This search looked for the thickness of a film with (10-10) faces that brought the electron affinity of HgTe (wurtzite) to 4.22 eV, with a tolerance of 0.03 eV, using PBEsol in GPAW. Runs were possible only at the following settings: 4, 8, 12 and 15.9 Å.

The first run, at 4 Å, gave 4.03 eV.
A value that was too low came from the first run, which had used the setting at the end of the range. The search therefore continued with 8 Å on the only side left, and this run gave 4.21 eV.
This value was accepted as within the tolerance, which ended the search.